**Search for the share of Sr replaced by Ca that gives SrTe (rock salt) a target transverse speed of sound**

The share of Sr replaced by Ca is to be found at which SrTe (rock salt) has a transverse speed of sound of 2.166 km/s, within 0.010 km/s. Calculations are done with PBEsol in Quantum ESPRESSO 7.5. Calculations are possible at 0, 25, 50, 75 and 100 % and at no other setting.

The first run is made at 0 %. Result: 2.103 km/s. An extreme setting was used first and produced a result below the target. Only one side of the range is left to search. 25 % gave 2.161 km/s. The target of 2.166 km/s is met within the tolerance. The search is complete after two runs.